**Steering the density of Ca2GeO4 (I4/mmm) with the biaxial strain in the (001) plane**

This search looks for the biaxial strain in the (001) plane that gives Ca2GeO4 (I4/mmm) a density of 4.298 g/cm³, within 0.009 g/cm³. Each run is a calculation with r2SCAN in VASP 6.6.1. The calculations could be run only at -1.5, -0.75, 0, +0.75 and +1.5 %.

A first run at −0.75 % returns 4.434 g/cm³. The result is too high. Basic physics says that stretching a crystal usually lowers its density. This makes 0 % the sensible next setting. It returns 4.390 g/cm³. Following a straight line through the last two points leads to about +1.57 %. The nearest setting on offer is +1.5 %, and it yields 4.304 g/cm³. This meets the target closely enough, and the search ends.